At which pressure does the mean nearest-neighbour distance of GaP (wurtzite) reach 2.350 Å, within 0.001 Å? Calculations with WC in SIESTA are used to answer this question. Calculations are available only at the following settings: 0, 0.5, 1, 1.5 and 2 GPa.

At 0 GPa, the starting point, the calculation returns 2.368 Å.

It is well established that pressure usually brings the atoms closer together. As the current result was too high, the setting 0.5 GPa was the sensible next choice, and it returned 2.363 Å.

A straight line through the last two runs reaches the target at about 1.80 GPa. The nearest available setting is 2 GPa, which gives 2.350 Å.

That is close enough to the target of 2.350 Å, so the search stops after three runs.